**MgSiO3 (Cmcm): steering its minimum direct gap with the biaxial strain in the (001) plane**

For MgSiO3 (Cmcm), the goal is a minimum direct gap of 6.55 eV, with a tolerance of 0.03 eV. The setting to vary is the biaxial strain in the (001) plane, and each run is an r2SCAN calculation in VASP. The available runs cover -3, -2, -1 and 0 % and nothing in between.

At 0 %, the first calculation yields 6.02 eV. With the first run at an extreme setting already falling short, the search can move in one direction only. It continues with -1 % and obtains 6.22 eV. The last two results, joined by a straight line, suggest about -2.6 %. At -3 %, the nearest setting on offer, the value is 6.57 eV. The value meets the target of 6.55 eV within the tolerance. The search is complete after three runs.